We look for the biaxial strain in the (001) plane that gives YZn (CsCl type) an in-plane stress of 0.877 GPa, within 0.200 GPa. Each run is a SevenNet-0 calculation in SevenNet. Runs were possible at a fixed set of settings only. These were -2, -1, +1 and +2 %.

A first calculation at -1 % gives -0.867 GPa.
The current value is too low. Here the physics helps, since more stretching needs more tensile stress. The next setting is therefore +2 %. It gives 1.654 GPa.
A straight line through the last two runs hits the target at about +1.1 %. The nearest available setting is +1 %. It gives 0.840 GPa.
That is within the tolerance, and the search ends.

Here are all the runs from this search, in the order they were carried out.

| strain (%) | in-plane stress (GPa) |
|---|---|
| -1 | -0.867 |
| 2 | 1.654 |
| 1 | 0.840 |